At what pressure is the lattice parameter c of YNbO4 (P-4m2) equal to 5.2624 Å, within 0.0070 Å? We answer with PBEsol runs in Quantum ESPRESSO 7.5. Only the settings 0, 3, 6 and 12 GPa can be used for runs.

We begin at 3 GPa and obtain 5.3058 Å. Because pressure usually shortens the lattice parameters, a result that is too high calls for 6 GPa next. It gives 5.2668 Å. This is within the tolerance, and the search stops here, after two runs.